For HfN (rock salt), the aim is to find the pressure at which the density comes to 14.7 g/cm³ within 0.1 g/cm³. Calculations with PET-OMAD-S, carried out in UPET 0.3.1, settle the matter. Only the settings 0, 3, 6 and 12 GPa are open to calculation, which means that the value in question has to be located within this fixed set.

A first calculation at 3 GPa yields 14.2 g/cm³.

It is known that pressure raises the density. With the current value too low, this fixes the side on which the search must continue, and the run with 12 GPa returned 14.7 g/cm³. The result falls within the tolerance of the target, and the search is complete after two runs.